# The band gap of GeSnTeSe (Pm) as a function of shear strain between [100] and [010]

At which shear strain between [100] and [010] does the band gap of GeSnTeSe (Pm) come to 0.417 eV, within 0.004 eV? We answer this with rev-vdW-DF2 calculations in Quantum ESPRESSO. Runs are available at 0, +1.8, +3.6 and +5.4 % and at no other setting.

We start at 0 % and obtain 0.427 eV. The opening run at the edge of the range returns a value above the target. That leaves settings on one side only, and +1.8 % comes next, with a result of 0.416 eV. This falls inside the tolerance, and no further run is needed. From an interpolation between the runs, we estimate that +1.64 % gives exactly 0.417 eV.